For Si7C5 (P3m1) we are looking for the pressure that gives a lattice parameter a of 3.0686 Å, with a tolerance of 0.0020 Å. The calculations use PET-OMAD-S in UPET. The settings we can run are 0, 1.5, 3, 4.5 and 6 GPa, and those are the only ones available to us.

First we try 0 GPa. The result is 3.1110 Å. Here the physics tells us where to go: pressure usually shortens the lattice parameters. Our value is too high, so we step to 1.5 GPa and get 3.1003 Å. The linear estimate from the last two runs is about 5.9 GPa. We take 6 GPa, the nearest setting we have, which gives 3.0686 Å. So 6 GPa does it, with 3.0686 Å. We got there in three runs.